Below, 12 sheets that contain carbon are examined one at a time until one has a band gap within 0.070 eV of 0.648 eV. Each band gap is calculated with r2SCAN in GPAW.

For each candidate, the mean nearest-neighbour distance from earlier calculations is as follows.

```
candidate     mean nearest-neighbour distance (Å)
AlBCO                                      1.7073
BeSiTeC                                    2.0196
Nb2CO2                                     2.1078
BeSiSeC                                    1.9402
InBCO                                      1.8789
GaBCO                                      1.7671
VGaGeC                                     2.2411
V3GaIn2Ge3C3                               2.2819
VInGeC                                     2.3153
Si5C3                                      1.8540
Sc4CCl4O                                   2.3922
V3Ga2InGe3C3                               2.2605
```

The choice is guided by what earlier results show for sheets that contain carbon: where the mean nearest-neighbour distance is larger, the band gap is mostly smaller. First we calculate Si5C3, which gives 1.661 eV. Since the result exceeds the target, the next choice is VGaGeC, whose mean nearest-neighbour distance of 2.2411 Å is larger. It yields 0.000 eV. A linear estimate from the last two results points to a mean nearest-neighbour distance of about 2.0901 Å. The closest candidate left is Nb2CO2, at 2.1078 Å. It gives 0.000 eV. Since the value falls short of the target, InBCO was taken next because of its smaller mean nearest-neighbour distance of 1.8789 Å. The result is 1.068 eV. A straight line through the last two results puts the target at a mean nearest-neighbour distance of about 1.9689 Å. Of the remaining candidates, BeSiSeC comes nearest (1.9402 Å), and it gives 1.061 eV. The result lies above the target, so the search moves to a larger mean nearest-neighbour distance. BeSiTeC, at 2.0196 Å, gives 0.423 eV. The search ends here without a match. Judging by the results so far and the rule that guided the search, the crystal we are looking for should have a mean nearest-neighbour distance between 1.9402 Å and 2.0196 Å, but none of the candidates not yet computed falls in that range. The closest result came from BeSiTeC, at 0.423 eV.